Searching crystals of four elements for a given effective hole mass

Using LDA in VASP, I calculate the effective hole mass of 11 crystals of four elements one by one until one comes to 3.29 mₑ, within 0.10 mₑ. For the structures themselves I relied on a prior relaxation with PBE. The table below lists the band gap of each candidate, taken from earlier calculations.

```
candidate	structure	band gap (eV)
HfSi2SnO8	I-4m2	2.52
Y2ScInN4	I-4m2	0.73
BaCdSeO	Cmcm	0.86
Li2TaPO6	R-3	3.45
Sc3AlInN5	R3m	0.80
ZrSiN2O	Cm	2.62
Cs2SnI3Cl3	Fmm2	0.69
SrAg4PbO4	C2	1.74
Al3GaB2As6	Cm	0.31
Ta2SbAsO8	Pnn2	2.78
KIn2AgS4	I-4	0.74
```

Among crystals of four elements, earlier results show that a larger band gap mostly comes with a larger effective hole mass. So I use the band gap to decide which candidate to try.

1. I start with SrAg4PbO4. The calculation gives 1.39 mₑ.
2. The result is below the target. I therefore choose Li2TaPO6, with a larger band gap of 3.45 eV, and get 3.38 mₑ.

This is the crystal I was after, which ends the search.